Picking from crystals that contain arsenic a crystal with the right band gap

Among 13 crystals that contain arsenic, the aim was to find one whose band gap is 0.48 eV, give or take 0.03 eV. Each candidate was calculated in turn with revTPSS, using VASP. Bear in mind that the structures were relaxed with a different method, r2SCAN, before these runs. The table below lists each candidate together with its mean atomic mass, known beforehand.

```
candidate    structure  mean atomic mass (u)
TaNb2MoAs8          Pm                 88.51
AlGaInAs3           Cm                 72.72
AlBAs2              Cm                 46.91
Al7Sb2As2P3        R3m                 48.23
GaIn6SbAs6         R3m                 95.00
AlIn7AsP7           Pm                 70.15
Al2In4SbAs5         Cm                 84.13
GaAs         NiAs type                 72.32
NbAs2             Pa-3                 80.92
Al2GaAs2P         Imm2                 50.75
Ga3InAs2P2        P3m1                 66.97
KSnAs           P6_3mc                 77.58
Cu4As2Se         P-6m2                 69.00
```

Within crystals that contain arsenic, earlier results point to a smaller band gap for those with a higher mean atomic mass in most cases, so I used that as a guide.

AlIn7AsP7 was calculated first and gave a band gap of 0.74 eV.

That is too high, so the next candidate had a higher mean atomic mass: KSnAs, at 77.58 u. It gave 0.48 eV.

So this is the crystal in question, and the search ended after two runs.